**Adjusting pressure to reach a chosen volume per atom in Au (fcc)**

For Au (fcc), I searched for the pressure that brings the volume per atom to 16.25 Å³ ± 0.07 Å³. All runs used PET-OMAD-S in UPET 0.3.1. The available settings are limited to 0, 4, 8, 12 and 16 GPa, and I have no runs at any other value.

I started at 4 GPa and obtained 16.53 Å³. At this point the result is too high. I know that pressure lowers the volume per atom, so the next setting to try is 8 GPa. It gave 16.21 Å³. The result lies within the tolerance of the target, so no further runs are needed.